Search among crystals that contain scandium for a given band gap

Calculations with r2SCAN in VASP, one candidate at a time, look for a band gap of 1.167 eV within 0.030 eV among 9 crystals that contain scandium. Prior structure relaxation: rVV10. Already known mean atomic mass per candidate:

| candidate | mean atomic mass (u) |
|---|---|
| Sc2Ge2Te5 (P-3m1) | 97.0 |
| ScInGe2Te5 (P3m1) | 104.8 |
| ScGe2SbTe5 (P3m1) | 105.6 |
| ScGe2SbS5 (P3m1) | 52.5 |
| ScGeSnSbSe2S3 (P3m1) | 68.0 |
| ScGe2SbSe5 (P3m1) | 78.5 |
| Sc3GeSbSe7 (P3m1) | 73.5 |
| ScGeSnSbSe5 (P3m1) | 83.7 |
| Sc2Ge2O5 (P-3m1) | 35.0 |

Among crystals that contain scandium, those with a higher mean atomic mass have mostly had a smaller band gap in earlier results, which guides the search. The first candidate, ScGe2SbTe5, gives 0.416 eV. Since the result falls short, the next pick has a lower mean atomic mass: ScGe2SbS5 at 52.5 u, yielding 0.914 eV. Below the target, so a lower mean atomic mass is tried next. Sc2Ge2O5, at 35.0 u, gives 1.163 eV. Match found after three runs: this crystal meets 1.167 eV within tolerance.